To find the pressure for which the volume per atom of Cd2HgSeS2 (P3m1) is 26.65 Å³ (within 0.05 Å³), I ran a series of PBE calculations in VASP 6.6.1. Only 0, 0.5, 1, 1.5 and 2 GPa can be used as settings.

Starting at 0 GPa, I obtain 27.63 Å³. At this point the result was too high. It is known that pressure lowers the volume per atom, so the next run used 0.5 GPa and gave 27.36 Å³. A straight line through the last two runs reaches the target at about 1.81 GPa. The nearest available setting is 2 GPa, which gives 26.62 Å³. This falls within the tolerance, which ends the search after three runs.